Goal: among 12 crystals of two elements, find one with a band gap of 3.9 eV within 0.2 eV. Each candidate is calculated in turn with B3LYP using the unnamed code. Listed below: the known mean atomic mass of all candidates.

```
candidate,mean atomic mass (u)
NiF2 (rutile),32
GaSb (zinc blende),96
Li2Se (antifluorite),31
Rb2S (antifluorite),68
InN (wurtzite),64
YN (zinc blende),51
Na2Te (antifluorite),58
InN (zinc blende),64
K2O (antifluorite),31
ZnTe (zinc blende),96
SiO2 (P4_12_12),20
ZnF2 (rutile),34
```

Guiding the choice is a trend from earlier results for crystals of two elements: those with a higher mean atomic mass mostly have a smaller band gap. First up: Li2Se, with a band gap of 4.4 eV. With the value too high, NiF2 is tried next for its higher mean atomic mass of 32 u. Result: 5.2 eV. Against expectation, NiF2 lands further from the target. Clearly mean atomic mass alone does not decide, and the search continues. Since the result exceeds the target, YN follows, with a higher mean atomic mass of 51 u, and yields 3.8 eV. With a result matching 3.9 eV, this crystal is the one looked for. It took three runs.